Among 9 crystals that contain aluminium, we look for one whose shear modulus comes to 99.41 GPa, allowing 2.00 GPa. The shear modulus is obtained with SevenNet-l3i5 in SevenNet, candidate by candidate.

As a starting point, the mean nearest-neighbour distance of each candidate is taken from earlier calculations and shown in the table.

```
candidate          mean nearest-neighbour distance (Å)
AlGa4InN6 (Cm)                                   1.953
Al2Co3Rh3 (P-6m2)                                2.597
Al4SbAs2P (R3m)                                  2.472
AlPt2 (P6_3/mmc)                                 2.593
Al3InO6 (R-3)                                    1.905
YAlGa2O6 (R3)                                    1.969
Al3As2P (I-4m2)                                  2.430
Na2AlGaO4 (C2/m)                                 2.073
AlB2As3 (Imm2)                                   2.141
```

Earlier results for crystals that contain aluminium show that those with a larger mean nearest-neighbour distance mostly have a lower shear modulus. This trend guides the choice of candidates. We begin with YAlGa2O6, which gives 66.78 GPa. Being too low, the value points to a smaller mean nearest-neighbour distance. Accordingly, Al3InO6 (1.905 Å) is calculated next, giving 99.41 GPa. With this result inside the tolerance, the search among the crystals stops here.